This search looks for a density of 5.7 g/cm³, within 0.3 g/cm³, among 13 crystals that contain molybdenum. Each candidate is calculated in turn with PBEsol in VASP. The mean atomic mass is already known for every candidate, as listed below.

| candidate | mean atomic mass (u) |
|---|---|
| Ta2WMoN4 (P-6m2) | 87.2 |
| Ta4WMoC6 (P3m1) | 89.6 |
| WMoO4 (P2_1/c) | 57.3 |
| TaWMoN3 (Amm2) | 83.8 |
| Mo2N (CdI2 type) | 68.6 |
| TaNb2Co8Mo (R3m) | 77.8 |
| Mo3PC2 (R32) | 57.1 |
| Ba2WMoO8 (I-4) | 56.9 |
| W2MoN3 (P-62c) | 84.3 |
| WMoTe2O12 (P4/mmm) | 45.4 |
| CoPtMo2Si2 (R-3m) | 83.7 |
| FeMoAsP (P3m1) | 64.4 |
| IrMoO4 (P2_1/c) | 58.7 |

In earlier results for crystals that contain molybdenum, a higher mean atomic mass usually accompanies a higher density. Candidates are chosen with this in mind.

We compute W2MoN3 first and obtain 13.9 g/cm³. The result is too high. We therefore pick a crystal with a lower mean atomic mass: WMoTe2O12, at 45.4 u. It gives 5.6 g/cm³. This lies within the tolerance, so this crystal is the one looked for.